The search looks among 14 crystals that contain tin for one with a c-axis Drude plasma energy of 3.6 eV ± 0.2 eV. Candidates are calculated one by one with PBEsol in VASP 6.6.1.

The candidates and their Fermi velocities, as obtained in earlier calculations, are as follows.

| candidate | structure | mean Fermi velocity (×10⁵ m/s) |
|---|---|---|
| Si3Sn | I4/mmm | 13.44 |
| AgPdSnSb | P3m1 | 8.55 |
| NiAgSn2 | P-3m1 | 8.03 |
| InAuPtSn | P3m1 | 8.83 |
| CoCuPdSn | P3m1 | 1.64 |
| NiPdSn2 | P-3m1 | 7.51 |
| CoCuAuSn | P3m1 | 3.45 |
| PdPtSn2 | P-3m1 | 8.98 |
| Cu3Sn | I4/mmm | 9.85 |
| CuPdSn2 | P-3m1 | 10.13 |
| CuSn3 | P4/mmm | 10.90 |
| Ni3Sn | I4/mmm | 4.04 |
| GaAuPdSn | P3m1 | 8.86 |
| AgPdSn2 | P-3m1 | 9.90 |

Earlier results for crystals that contain tin show that those with a higher Fermi velocity mostly have a higher c-axis Drude plasma energy. This guides the choice of candidates. The search begins with GaAuPdSn, which gives 6.3 eV. Too high. Next is Ni3Sn, whose Fermi velocity is lower at 4.04 ×10⁵ m/s. Result: 6.3 eV. Above target, so the search moves to CoCuPdSn, with a lower Fermi velocity (1.64 ×10⁵ m/s), and obtains 1.9 eV. The last two results, on a straight line, place the target near a Fermi velocity of 2.57 ×10⁵ m/s. We take CoCuAuSn, the closest of the rest at 3.45 ×10⁵ m/s, and obtain 3.5 eV. This crystal fits the requirement within the tolerance, which completes the search after four runs.